Here is how I searched the 15 crystals of space group P3m1 that contain selenium for one with an effective hole mass of 0.33 mₑ, to within 0.02 mₑ. Each effective hole mass was calculated separately with r2SCAN in the unnamed code. The table below lists the band gap of each candidate, taken from earlier calculations.

```json
[
  {"candidate": "Pb6TeSe5", "band gap (eV)": 1.16},
  {"candidate": "ZnPbTeSe", "band gap (eV)": 0.97},
  {"candidate": "Cd2Hg2SeS3", "band gap (eV)": 0.37},
  {"candidate": "Sr3SnSe", "band gap (eV)": 0.81},
  {"candidate": "MgCd5Te4Se2", "band gap (eV)": 0.91},
  {"candidate": "Zn3Te2Se", "band gap (eV)": 1.10},
  {"candidate": "Cd5HgTe4Se2", "band gap (eV)": 0.41},
  {"candidate": "MgZnSe2", "band gap (eV)": 2.24},
  {"candidate": "Mg2Pb2TeSe3", "band gap (eV)": 1.70},
  {"candidate": "Mg6TeSeS4", "band gap (eV)": 1.87},
  {"candidate": "Mg2Cd2TeSe3", "band gap (eV)": 1.50},
  {"candidate": "Pb4TeSe2S", "band gap (eV)": 1.27},
  {"candidate": "MgCdHgSe3", "band gap (eV)": 0.66},
  {"candidate": "Zn3CdSe2S2", "band gap (eV)": 1.83},
  {"candidate": "MgCd5Se3S3", "band gap (eV)": 1.23}
]
```

The choice was guided by earlier results for crystals of space group P3m1 that contain selenium, where those with a larger band gap mostly also have a larger effective hole mass.

My first choice was MgCdHgSe3, and its effective hole mass turned out to be 0.20 mₑ. Since the result was below the target, I moved to MgCd5Te4Se2, with a larger band gap of 0.91 eV, and got 0.32 mₑ. That makes this crystal the one being looked for, and the search stops here.